## Finding a crystal with a set band gap among crystals of four elements

Candidates: 13 crystals of four elements. Wanted: a band gap of 4.7 eV, allowing 0.2 eV. Each is calculated in turn with mBJ in VASP. These calculations use geometries relaxed earlier with PBE. Known mean atomic mass for all candidates:

<table>
<tr><th>candidate</th><th>structure</th><th>mean atomic mass (u)</th></tr>
<tr><td>Ba3SrZr4O12</td><td>Pm</td><td>53</td></tr>
<tr><td>ScGaCu2O4</td><td>P-3m1</td><td>38</td></tr>
<tr><td>SrZnNF</td><td>P4/nmm</td><td>47</td></tr>
<tr><td>CdHg4Te4S</td><td>Imm2</td><td>146</td></tr>
<tr><td>Sc2GeTe3S</td><td>Imm2</td><td>82</td></tr>
<tr><td>CaYScO4</td><td>I4mm</td><td>34</td></tr>
<tr><td>HfPt2SnS8</td><td>C2/m</td><td>79</td></tr>
<tr><td>Li3PSe2S2</td><td>P-42m</td><td>34</td></tr>
<tr><td>AlGa2AsP2</td><td>P3m1</td><td>51</td></tr>
<tr><td>MgGeSn2O6</td><td>R3</td><td>43</td></tr>
<tr><td>AlGa2InAs4</td><td>Cm</td><td>73</td></tr>
<tr><td>SnPb2TeS2</td><td>I4mm</td><td>121</td></tr>
<tr><td>LuYNb2O8</td><td>P1</td><td>48</td></tr>
</table>

For crystals of four elements, a higher mean atomic mass has mostly gone with a smaller band gap in earlier results. This guides the choice here. The first crystal calculated is SnPb2TeS2, giving 1.2 eV. That is below the target. Moved to a lower mean atomic mass with CaYScO4, at 34 u. Result: 4.7 eV. Match found: this is the crystal that was looked for. Search closed.